At which biaxial strain in the (001) plane does the band gap of Si3Ge3N8 (Pm) reach 3.05 eV, within 0.02 eV? Calculations with PBEsol in GPAW 26.7.0 can answer this. Runs were possible at a fixed set of settings only. These were 0, +0.75, +1.5 and +2.25 %.

A first calculation at 0 % gives 3.30 eV. A value that is too high at an end of the range leaves just one direction to go. So the search moves to +1.5 %. This run gives 3.04 eV.

This is close enough to the target of 3.05 eV. The search stops after two runs. Exactly 3.05 eV would lie near +1.442 %, if we interpolate between the runs.